This entry searches 12 crystals of space group R-3m for one with a Fermi velocity of 3.83 ×10⁵ m/s, within 0.20 ×10⁵ m/s. Each candidate is calculated in turn with PBE in GPAW. The crystal structures were relaxed with PBEsol before these calculations.

Each candidate's mean atomic mass is already available, as listed here.

```
candidate  mean atomic mass (u)
AgAu                        152
TaSiC2                       58
FePd                         81
FePt                        125
ZnPbTe2                     132
V2SiC                        35
FeNi                         57
GaCo                         64
PtTe                        161
Nb2SiC                       56
Fe2SO                        40
SrCa                         64
```

Among crystals of space group R-3m, a higher mean atomic mass has mostly gone with a higher Fermi velocity in earlier results. That is a useful guide for picking the next candidate.

The first candidate is ZnPbTe2, and its Fermi velocity comes out as 6.10 ×10⁵ m/s.

To bring the value down, a crystal with a lower mean atomic mass is needed. FePd, with a mean atomic mass of 81 u, gives 4.00 ×10⁵ m/s.

This is the crystal that was being looked for, so the search ends here.